The question is at which pressure the lattice parameter c of PdO2 (rutile) reaches 3.191 Å, within 0.001 Å. I answer it with PW91 calculations in SIESTA 5.4.2. For this check, calculations are possible at 0, 2, 4 and 8 GPa only, and I cannot add intermediate settings.

Starting point: 2 GPa, with a result of 3.208 Å. Status: the value is too high. From physics, pressure usually shortens the lattice parameters. I therefore ran 4 GPa next, which returned 3.202 Å. A linear estimate from the last two points puts the target near 7.7 GPa. I ran the closest setting, 8 GPa, and got 3.191 Å. The result is within tolerance of the target, so no further runs are needed. Total: three runs.